Selecting from crystals that contain magnesium by minimum direct gap

Which of 13 crystals that contain magnesium has a minimum direct gap within 0.10 eV of 0.49 eV? Candidates are calculated one by one with PBEsol in FLEUR. The crystal structures were relaxed with HSE06 before these calculations. For each candidate, the mean atomic mass is available in advance:

```
candidate,structure,mean atomic mass (u)
Mg5ZnO6,P-6m2,23.6
MgS,zinc blende,28.2
Ba4MgO5,I4/m,65.4
Mg5CdO6,P-6m2,27.5
MgBe2P2,P-3m1,20.9
KMg4As2P,P4/mmm,39.6
MgSe,P4_2/mnm,51.6
MgBe2N2,P-3m1,14.1
Mg5HgSe2S4,P3m1,50.7
MgCd2HgSe4,I-42m,95.7
MgPb2S3,Immm,89.1
MgScNO,P4/mmm,24.8
YMgNO,P4/mmm,35.8
```

The candidates are crystals that contain magnesium. For such crystals that contain magnesium, earlier results link a higher mean atomic mass with a smaller minimum direct gap in most cases. The choice relies on this link.

The first candidate is MgS, with a minimum direct gap of 3.29 eV. The result is too high, so the next candidate has a higher mean atomic mass: MgPb2S3, at 89.1 u. It gives 1.21 eV. The value exceeds the target, so the search moves to a higher mean atomic mass. MgCd2HgSe4, at 95.7 u, gives 0.56 eV. This crystal is the one that was looked for, and the search ends here.